Finding the strain along [11-20] under uniaxial stress that gives AlCoAg2 (P3m1) the wanted volume per atom

The target is a volume per atom of 15.407 Å³ for AlCoAg2 (P3m1), within 0.007 Å³, and the setting to be found is the strain along [11-20] under uniaxial stress. All runs use PET-OMat-S in UPET 0.3.1. Calculations can be run only at the following settings: -0.75, 0, +0.75 and +1.5 %.

The first run, at +0.75 %, gives 15.393 Å³.

With the result too low, the choice of the next setting follows from the fact that stretching a crystal usually gives it more volume. Running +1.5 % gives 15.428 Å³.

No available setting meets the tolerance. The target of 15.407 Å³ lies between the results for the neighbouring settings +0.75 % and +1.5 %, but neither result is close enough. The nearer one is +0.75 %, at 15.393 Å³. A straight line between the two results reaches 15.407 Å³ at about +1.05 %.